**Search for the share of Sb replaced by As that gives AlIn2BSb4 (Pmm2) the wanted lattice parameter c**

For AlIn2BSb4 (Pmm2), the share of Sb replaced by As was sought at which the calculated lattice parameter c equals 5.8062 Å within 0.0200 Å. All runs used r2SCAN in VASP. Runs are restricted to 0, 12.5, 62.5, 87.5 and 100 %.

A value of 5.9822 Å is obtained in the first run, at 62.5 %.

One value that is too high does not indicate how the setting should change, so 12.5 % is tried next and gives 6.1954 Å.

That step led away from the target. On the other side, at 87.5 %, the value is 5.8635 Å.

Since the previous step helped but fell short, 100 % is tried next and gives 5.7927 Å.

The result meets the target of 5.8062 Å within the tolerance, which ends the search.

Listed in the following table, in the order in which they were carried out, are all runs described above.

| share replaced (%) | c (Å) |
|---|---|
| 62.5 | 5.9822 |
| 12.5 | 6.1954 |
| 87.5 | 5.8635 |
| 100 | 5.7927 |